We search for the strain along the line at right angles to a shortest lattice vector under uniaxial stress that brings the minimum direct gap of Ge2SeS (single layer) to 1.930 eV ± 0.007 eV. All runs use GLLB-SC in GPAW. The crystal structures were relaxed beforehand with PBEsol. Calculations can be done at 0, +0.5, +1 and +2 % only.

A first calculation at 0 % yields 1.872 eV. The starting setting was at the edge of the range, and its value is too low. So the search can only move one way. Next is +0.5 %, with a result of 1.892 eV. Drawing a straight line through the last two results gives about +1.45 %. At +1 %, the nearest setting, the result is 1.916 eV. The step helped but was not enough. A run further on, at +2 %, gives 1.953 eV. No available setting meets the target. The results for the neighbouring settings +1 % and +2 % bracket 1.930 eV, but both lie outside the tolerance. +1 % comes closest, at 1.916 eV. Between the two, a straight line gives about +1.38 %.